Using PBE in the unnamed code, we search for the strain along [100] under uniaxial stress at which the volume per atom of MnFe5Ge2Sn2 (Cm) comes to 14.922 Å³, allowing a deviation of 0.010 Å³. The setting must come from the list 0, +1, +2 and +3 %, as these are the only values at which a run is possible.

We start the search at +2 %, which gives 15.062 Å³. So far the value is too high. Given that stretching a crystal usually gives it more volume, the search turns to 0 %, where the calculation yields 14.920 Å³. With this value inside the tolerance, the search stops. It takes two runs in all. An interpolation between the runs puts the exact value of 14.922 Å³ near +0.03 %.